Runs with PET-OMat-S in UPET are used to locate the biaxial strain in the (100) plane at which the density of HfTi3Si8 (Amm2) equals 5.21 g/cm³, within 0.01 g/cm³. Available settings for the runs: -3, -2, -1 and 0 %. No other values can be run.

Run 1, at -3 %, gives 5.28 g/cm³. So far the value is too high. The next run uses -1 %, chosen because stretching a crystal usually lowers its density. It gives 5.14 g/cm³.

A straight line through the last two runs reaches the target at about -2.0 %. Nearest available setting -2 %: 5.21 g/cm³. That meets the target 5.21 g/cm³ within tolerance. Search stopped after three runs.